Using rev-vdW-DF2 in VASP, I searched for the number of layers that brings the electron affinity of WS2 (P6_3/mmc) to 4.01 eV, within 0.01 eV. Runs can be done at 1, 2, 3 and 5 layers and at no other setting.

At 3 layers, the first run gave 4.22 eV. The result lies above the target, but one run says nothing about the direction, so I added a run at 5 layers. That gave 4.28 eV. Wrong direction. On the other side, at 1 layer, I got 4.01 eV. Since this lies within the tolerance, no further runs were needed. The search took three runs in total.